For PdPt2Te3 (Cmc2_1), we look for the biaxial strain in the (001) plane at which the volume per atom equals 22.76 Å³ within a tolerance of 0.05 Å³. The answer is found by running PBE calculations in Quantum ESPRESSO at several settings. Because runs are possible only at -2, -1, 0, +1 and +2 %, any setting outside this list lies beyond what the data set can address.

The search begins at -2 %, where the result is 22.03 Å³. The value so far was too low, and since stretching a crystal usually gives it more volume, the search moved to -1 %, which gave 22.20 Å³.

A linear estimate from the last two runs places the target near +2.3 %, so the next run is made at the nearest available setting, +2 %. It yields 22.92 Å³. Drawing a straight line through the two most recent results puts the target at about +1.3 %. The closest setting that can be used is +1 %, which gives 22.65 Å³. Although the target of 22.76 Å³ lies between the results of +1 % and +2 %, which are neighbours among the available settings, neither result is within the tolerance, so no setting was found. Of the two, +1 % is closer, at 22.65 Å³, and a straight line through both results reaches the target near +1.4 %.